For FeOsSb3As (Pm), we want to find the strain along [010] under uniaxial stress at which the volume per atom comes to 19.010 Å³, within 0.040 Å³. We answer this with calculations using PBEsol in VASP 6.6.1. To answer this, we work with a short list of settings: -3, -1.5, 0, +1.5 and +3 %. No other settings can be used for the runs.

To start, we run the calculation at 0 %. It gives 19.188 Å³. At this point the result is too high. Here a basic fact helps us: stretching a crystal usually gives it more volume. Following it, we choose -3 % for the next run and obtain 18.814 Å³. If we draw a straight line through the last two results, it meets the target at roughly -1.4 %. We take the closest available setting, -1.5 %, and get 19.003 Å³. We have reached 19.010 Å³ within the tolerance, and the search ends here.